Question: at what pressure does the minimum direct gap of ScBO3 (R-3c) reach 4.869 eV, within 0.007 eV? I answered this with r2SCAN calculations in VASP. Only 0, 1.5, 3 and 4.5 GPa can be run, and nothing in between.

The initial calculation at 0 GPa gives 4.811 eV.

Result of the first run is too low, and it was taken at the outermost setting. The search therefore continues on the only side left, with 3 GPa, giving 4.886 eV.

Since 0 GPa and 3 GPa bracket the target, I ran 1.5 GPa in between. Result: 4.849 eV.

No setting hits the target. 1.5 GPa and 3 GPa are neighbours and bracket 4.869 eV, but neither result is within the tolerance. The closest is 3 GPa, at 4.886 eV. Linear interpolation between the two puts the target at about 2.3 GPa.